Exercise: at which share of S replaced by Se does the lattice parameter c of BiSI (Pnma) reach 10.91 Å, within 0.02 Å? Calculations with PET-MAD-S 1.6 in UPET 0.3.1 answer this. Only the settings 0, 25, 50, 75 and 100 % can be used for runs.

We begin at 75 % and obtain 10.98 Å.

One run above the target fixes no direction, so a second is made at 100 %, giving 11.08 Å.

A linear estimate gives about 57 %. The nearest setting that can be run is 50 %. It gives 10.91 Å.

The result meets the target 10.91 Å within the tolerance, so no further run is needed.